The question is at what strain along [110] under uniaxial stress the volume per atom of Mn3AlC (Pm-3m) reaches 10.876 Å³, to within 0.008 Å³. It is answered by calculations with PBE in VASP. Worth bearing in mind that runs are limited to -2.4, -1.6, -0.8 and 0 %.

The first run, at −2.4 %, gives 10.855 Å³. Because stretching a crystal usually gives it more volume, and the current value is too low, −0.8 % is the setting to try next. It gives 10.934 Å³. By a linear estimate the target sits at about −1.97 %, so the next run is at the nearest available setting, −1.6 %. Result: 10.893 Å³. No setting hits the target. −2.4 % and −1.6 % are neighbours and 10.876 Å³ lies between their results, but neither is within the tolerance. Closest is −1.6 % at 10.893 Å³. A straight line between the two reaches 10.876 Å³ at about −1.96 %.